**Biaxial strain in the (001) plane required for a target volume per atom in BaClF (P4/nmm)**

For BaClF (P4/nmm), the biaxial strain in the (001) plane that gives a volume per atom of 24.484 Å³ within 0.030 Å³ is determined with PET-OMat-S, using UPET. Runs are possible only at the following settings: 0, +0.8, +1.6 and +2.4 %.

At 0 %, a value of 24.317 Å³ is obtained in the first run.

Because stretching a crystal usually gives it more volume, and the value so far is too low, the search was moved to +0.8 %. A value of 24.495 Å³ was found.

With this, 24.484 Å³ is reached within the tolerance, and no further setting is tried.

Interpolated between the calculated points, the setting for exactly 24.484 Å³ is about +0.751 %.